**The minimum direct gap of crystals that contain titanium and the choice of one crystal to match a target**

The target was a minimum direct gap of 2.472 eV, with a tolerance of 0.050 eV, and the candidates were 9 crystals that contain titanium. Each run used WC in Quantum ESPRESSO and covered a single candidate. Earlier calculations had given the mean nearest-neighbour distance for every candidate. These values are collected in the following table.

<table>
<tr><th>candidate</th><th>mean nearest-neighbour distance (Å)</th></tr>
<tr><td>TiCoBi (half-Heusler)</td><td>2.579</td></tr>
<tr><td>RbLaTi2O6 (P4/mmm)</td><td>2.106</td></tr>
<tr><td>TiCoSb (half-Heusler)</td><td>2.519</td></tr>
<tr><td>BaSrHfTiO6 (F-43m)</td><td>2.155</td></tr>
<tr><td>SrTiO3 (R3m)</td><td>2.070</td></tr>
<tr><td>ZrTiO4 (P-4m2)</td><td>1.986</td></tr>
<tr><td>TiO2 (Fd-3m)</td><td>1.805</td></tr>
<tr><td>Sr2TiSnO6 (I4/m)</td><td>2.091</td></tr>
<tr><td>TiGeN2O (Cc)</td><td>1.805</td></tr>
</table>

For crystals that contain titanium, earlier results indicated that a larger mean nearest-neighbour distance mostly went with a smaller minimum direct gap. We used this to choose among the candidates. For the first candidate, TiGeN2O, the calculation gave 2.705 eV. The last value exceeded the target, so ZrTiO4, with its larger mean nearest-neighbour distance of 1.986 Å, was calculated next, giving 2.446 eV. The value was close enough to 2.472 eV, and the search stopped with this crystal.